The task is to find the share of Cl replaced by Br that brings the band gap of Cs2TeCl6 (Fm-3m) to 2.168 eV, within 0.010 eV, using r2SCAN in GPAW. One thing to keep in mind is that the structures were relaxed beforehand with a different method, PBEsol. The runs available to us cover 0, 16.7, 50, 83.3 and 100 %, and nothing in between.

Our first run is at 100 %, and it returns 2.144 eV. Look at where we started: an end of the range, and the value was already too low. Only one direction is left, so we go to 50 %, which gives 2.337 eV. With the target somewhere between 50 % and 100 %, we pick 83.3 % between them, and the result is 2.204 eV. Between 83.3 % and 100 % the result crosses 2.168 eV, but those are neighbouring settings and neither lands within the tolerance. We stop here. The best we have is 100 %, giving 2.144 eV, and a linear estimate puts the crossing at about 93 %.

All the runs just described are collected below, in the order they were carried out.

| share replaced (%) | band gap (eV) |
|---|---|
| 100 | 2.144 |
| 50 | 2.337 |
| 83.3 | 2.204 |